**Selecting a crystal by maximum zone-centre phonon frequency without LO shift among crystals that contain aluminium**

Target: a maximum zone-centre phonon frequency without LO shift of 294.34 cm⁻¹ within 20.00 cm⁻¹. Candidates: 16 crystals that contain aluminium. Calculations: SevenNet-0, SevenNet, one at a time.

The table lists the bulk modulus of each candidate as obtained in earlier calculations.

<table>
<tr><th>candidate</th><th>structure</th><th>bulk modulus (GPa)</th></tr>
<tr><td>AlCu</td><td>R-3m</td><td>109</td></tr>
<tr><td>AlCuO2</td><td>R-3m</td><td>164</td></tr>
<tr><td>AlC2N</td><td>P222_1</td><td>277</td></tr>
<tr><td>AlInCu2O4</td><td>P-3m1</td><td>139</td></tr>
<tr><td>Al6AsP5</td><td>P-4m2</td><td>85</td></tr>
<tr><td>Al4Ni3Ag</td><td>P4/mmm</td><td>143</td></tr>
<tr><td>KZr2AlO6</td><td>Amm2</td><td>61</td></tr>
<tr><td>Al2Ga3Sb2As3</td><td>I-4m2</td><td>50</td></tr>
<tr><td>YAlO3</td><td>R3m</td><td>169</td></tr>
<tr><td>Zn2AlGa3O8</td><td>R-3m</td><td>169</td></tr>
<tr><td>AlRhMo</td><td>Pmmm</td><td>159</td></tr>
<tr><td>YAlO3</td><td>cubic perovskite</td><td>197</td></tr>
<tr><td>Mn2ZnAl4Ni</td><td>Pmmm</td><td>128</td></tr>
<tr><td>AlGa4As5</td><td>Imm2</td><td>60</td></tr>
<tr><td>AlInO3</td><td>R-3</td><td>175</td></tr>
<tr><td>MnAl3</td><td>Cu3Au type</td><td>86</td></tr>
</table>

Earlier results for crystals that contain aluminium show that those with a higher bulk modulus mostly have a higher maximum zone-centre phonon frequency without LO shift. This guides the choice among the candidates.

1. For AlInCu2O4, the first candidate, the maximum zone-centre phonon frequency without LO shift is 740.95 cm⁻¹.
2. Too high, so a crystal with a lower bulk modulus is next: Al2Ga3Sb2As3, with bulk modulus 50 GPa. It gives 313.87 cm⁻¹.

The result matches the target 294.34 cm⁻¹, so this is the crystal looked for. The search stops after two runs.